# Reaching a set mean nearest-neighbour distance in BP (wurtzite) by adjusting the pressure

Which pressure brings the mean nearest-neighbour distance of BP (wurtzite) to 1.950 Å, give or take 0.001 Å? The answer comes from GFN1-xTB calculations in tblite. No values are stored for settings other than 0, 2, 4 and 8 GPa.

The search opens with a run at 0 GPa, which gives 1.979 Å. So far the result is too high, and pressure usually brings the atoms closer together. This points to 4 GPa as the next setting. It gives 1.964 Å.

Following a straight line through the last two points, the target should be reached near 7.7 GPa. At 8 GPa, the closest available setting, the result is 1.950 Å. With the target of 1.950 Å met within the tolerance, the search ends.